# Matching a target band gap within a set of crystals of three elements

Among 17 crystals of three elements, we look for one with a band gap of 2.91 eV within 0.20 eV, calculating the band gap with HSE06+D3(BJ) in VASP for one candidate at a time. Before these calculations, the crystal structures are relaxed with PBE.

For all candidates, the mean atomic mass is known in advance, as the following table shows.

```
candidate         structure  mean atomic mass (u)
In2SbP                P-4m2                 95.59
Al2SbAs                 R3m                 62.66
Rb6Br4O                R-3c                 77.13
MgSiN2               Pna2_1                 20.10
Cu5AgI6                  Pm                 98.92
Zn6Se5S                P3m1                 68.27
Cs6Br4O                R-3c                103.01
GaIn5N6                  Cm                 60.66
Mg2SiO4              spinel                 20.10
AlSb2As3               P3m1                 82.54
InCuSe2                P3m1                 84.08
K6Br4O                 R-3c                 51.84
CsSnF3     cubic perovskite                 61.72
Si5GeN8                  Pm                 23.22
In3As2P                P3m1                 87.55
GaInBi2                P3m1                150.63
ZnGa2Te4              I-42m                102.18
```

For crystals of three elements, earlier results link a higher mean atomic mass to a mostly smaller band gap, and the search relies on this link.

1. Our first calculation, for ZnGa2Te4, gives a band gap of 1.21 eV.
2. This is too low, so we turn to a crystal with a lower mean atomic mass: Rb6Br4O, with 77.13 u, which gives 2.64 eV.
3. Drawing a straight line through the two latest results, we expect the target at a mean atomic mass of about 72.40 u. We take Zn6Se5S, at 68.27 u the closest left, and obtain 2.37 eV.
4. The rule of thumb fails for Zn6Se5S, whose result moves away from the target. Other factors besides the mean atomic mass play a part. Since the result is too low, the next candidate has a lower mean atomic mass. We choose GaIn5N6 (60.66 u) and obtain 0.64 eV.
5. The result for GaIn5N6 moves away from the target, against the rule of thumb, so the mean atomic mass does not decide the matter on its own. To bring the result up, we take a crystal with a lower mean atomic mass, namely Si5GeN8 at 23.22 u. Its result is 5.48 eV.
6. A straight line through the last two results crosses the target at a mean atomic mass near 43.10 u. We therefore calculate K6Br4O, whose mean atomic mass of 51.84 u is closest, and get 2.85 eV.

The value lies within the tolerance, so this is the crystal in question and no further candidates need checking.